Of 12 crystals of space group C2/c, one is sought whose volume per atom is 11.9 Å³, within 0.5 Å³. Runs use r2SCAN in the unnamed plane-wave code, one candidate after another. The candidates, with their known mean atomic mass:

```
candidate,mean atomic mass (u)
AuPt2,195.71
V2S5,37.45
NaNbO3,32.78
NaMgGaO3,27.50
Mn5C2,42.67
VAg3O4,54.82
Sc2GaN3,33.61
AgBiO2,87.21
CaMgSi2O6,21.65
BiO2,80.33
Ge3TeSe2,83.91
AuSbS3,82.98
```

For crystals of space group C2/c, earlier results link a higher mean atomic mass with a larger volume per atom in most cases. That trend steers the choice of candidate.

First candidate: AuSbS3. It gives 23.0 Å³.

Too high. The next candidate should have a lower mean atomic mass, so CaMgSi2O6 (21.65 u) is tried. It gives 11.0 Å³.

Joining the last two points with a straight line gives a mean atomic mass near 26.25 u. NaMgGaO3, with 27.50 u, is nearest among the rest and gives 11.6 Å³.

This is the crystal in question, and the search ends.